We look for the biaxial strain in its plane that brings the minimum direct gap of WS2 (single layer) to 1.68 eV, with a tolerance of 0.03 eV. Each run uses WC in FLEUR. All calculations use geometries relaxed beforehand with PBEsol. Only the settings 0, +1, +2 and +4 % are available for runs.

At +1 %, the first calculation yields 1.80 eV. The value is above the target. A single run gives no direction, so you try +4 % next and get 1.45 eV. A straight line through the two latest points meets the target at roughly +2.0 %. At +2 %, the nearest setting, the result is 1.67 eV. The value is within the tolerance, and the search ends after three runs.